Locating a target strain normal to the plane for MgZnO2 (Pmn2_1) by varying the biaxial strain in the (001) plane

At what biaxial strain in the (001) plane does the strain normal to the plane of MgZnO2 (Pmn2_1) come to −1.216 %, within a tolerance of 0.200 %? This is settled by calculations at the PET-OMAD-S level in UPET. Calculations are, however, available only at -2, -1, +1 and +2 %, so the answer must be drawn from these settings alone.

The first run, at −1 %, gives 0.966 %. +2 % is the setting taken next. The reasoning is straightforward: the value is at present too high, and a crystal that is stretched in a plane usually gets thinner across it. At +2 % the calculation gives −2.446 %. Drawing a straight line through the two most recent results, one expects the target at roughly +0.9 %. At +1 %, the nearest available setting, the value is −1.123 %. After three runs, the setting +1 % yields −1.123 %, which satisfies the target of −1.216 %.